Finding the pressure that gives ZnCdTe2 (R3m) a chosen band gap

The question for ZnCdTe2 (R3m) is at which pressure its band gap reaches 1.837 eV, within 0.006 eV. We answer it with mBJ calculations in VASP. Before these calculations, the structures were relaxed with a different method, PBE. It is worth keeping in mind that the runs are limited to a fixed set of settings, namely 0, 0.5, 1 and 2 GPa.

A first calculation at 0 GPa yields 1.765 eV. Since the first run, made at the end of the range, gave a value that was too low, every setting that could raise it lies on the same side. We take 0.5 GPa next and find 1.802 eV. A straight line through the last two runs reaches the target at about 0.97 GPa. The nearest setting available is 1 GPa, which gives 1.835 eV. Since this lies within the tolerance, no further runs are needed. In total the search took three runs.